The question is at which pressure the band gap of H4C5 (P2_1/c) reaches 2.93 eV, to within 0.01 eV. Calculations with GPAW at the PBEsol+D3 level are used to answer it. The calculations start from structures that had been relaxed with r2SCAN+D3(BJ). Calculations are, however, available only at 0, 0.5, 1 and 1.5 GPa, so the answer must be drawn from these settings alone.

At 0 GPa, the calculation yields 3.05 eV. 0.5 GPa is taken next, because the first run, made at the outermost setting, returned a value that was too high and so left only one direction open. The value at 0.5 GPa is 2.98 eV.

A straight line through the last two runs reaches the target at about 0.86 GPa. The nearest available setting is 1 GPa, which gives 2.93 eV. The search ends at 1 GPa, which gives 2.93 eV and thus meets the target of 2.93 eV. It required three runs.